The question considered is which pressure brings the volume per atom of AgAu4Pd (P-6m2) to 16.21 Å³, with a tolerance of 0.05 Å³. It is answered by PBEsol calculations in VASP. Calculations are available only at the following settings: 0, 3, 6, 9 and 12 GPa.

The first run, at 0 GPa, gives 16.77 Å³.

As pressure lowers the volume per atom, and the value obtained so far was too high, the search continued with 3 GPa. The result was 16.48 Å³.

On a straight line through the last two results, the target lies at approximately 5.8 GPa. At 6 GPa, the closest available setting, the value is 16.21 Å³.

As the result falls within the tolerance, the search is complete.